The aim of this series is to determine at which isotropic strain the pressure of ZrC (rock salt) reaches −14.5 GPa, within 1.0 GPa. Calculations with PBEsol in the unnamed code are used to answer this. Only the settings -3, -2.5, -2, -1.5, -1, -0.5, +0.5, +1, +1.5, +2, +2.5 and +3 % are open to calculation in the present work.

The initial run was made at +1 % and produced −6.6 GPa. It is established that compressing the lattice raises the pressure. Given that the value so far is too high, the next setting to examine is +3 %, and its result is −17.5 GPa.

A straight line through the last two runs reaches the target at about +2.45 %. The nearest available setting is +2.5 %, which gave −15.1 GPa. The result is within the tolerance, so no further runs are required.

The table below gives the complete record of runs, arranged in the order in which they were made.

\begin{tabular}{lr}
\hline
strain (\%) & pressure (GPa) \\
\hline
1 & -6.6 \\
3 & -17.5 \\
2.5 & -15.1 \\
\hline
\end{tabular}